**Effect of biaxial strain in the (0001) plane on the minimum direct gap of MoS2 (P6_3/mmc)**

The biaxial strain in the (0001) plane at which MoS2 (P6_3/mmc) attains a minimum direct gap of 1.75 eV, within 0.02 eV, is sought through calculations with r2SCAN+rVV10 in VASP. The runs are restricted to -3, -2, -1 and 0 %.

The search starts at -3 %, with 2.13 eV. The next run uses -1 % and gives 1.87 eV. It lies on the only remaining side, because the first run, at an extreme setting, was too high. By a straight line through the two latest runs, the target lies at about -0.1 %, so 0 % is next, giving 1.75 eV. This meets the target within the tolerance and concludes the search.